A crystal is sought among 14 crystals of space group P6_3/mmc whose maximum zone-centre phonon frequency without LO shift lies within 20.0 cm⁻¹ of 184.5 cm⁻¹. The candidates are calculated in turn with PBEsol, run in SIESTA.

Earlier calculations have already determined the volume per atom of each candidate. These values are listed here.

```json
[
  {"candidate": "Ti2GaB", "volume per atom (Å³)": 14.46},
  {"candidate": "Li3Mg", "volume per atom (Å³)": 19.78},
  {"candidate": "Sn", "volume per atom (Å³)": 35.33},
  {"candidate": "GaAuO2", "volume per atom (Å³)": 12.13},
  {"candidate": "LiNbO2", "volume per atom (Å³)": 9.49},
  {"candidate": "TiGe", "volume per atom (Å³)": 21.16},
  {"candidate": "CdWN2", "volume per atom (Å³)": 11.38},
  {"candidate": "Ag", "volume per atom (Å³)": 16.82},
  {"candidate": "YCrGe3", "volume per atom (Å³)": 17.64},
  {"candidate": "LiTaO2", "volume per atom (Å³)": 9.45},
  {"candidate": "ScN", "volume per atom (Å³)": 13.22},
  {"candidate": "ScInO3", "volume per atom (Å³)": 12.87},
  {"candidate": "Ti2GaSi", "volume per atom (Å³)": 16.81},
  {"candidate": "Si", "volume per atom (Å³)": 20.37}
]
```

For crystals of space group P6_3/mmc, earlier results suggest that a larger volume per atom usually comes with a lower maximum zone-centre phonon frequency without LO shift, so the choice follows that trend. The first candidate is LiTaO2. Its maximum zone-centre phonon frequency without LO shift comes out as 698.0 cm⁻¹. The value is too high. Moving to a larger volume per atom, we calculate TiGe, whose volume per atom is 21.16 Å³, and obtain 316.3 cm⁻¹. Since the value exceeds the target, we turn to a crystal with a larger volume per atom, Sn (35.33 Å³). Its result is 194.2 cm⁻¹. Since this value is within the tolerance of the target, the crystal is the one sought, found after three runs.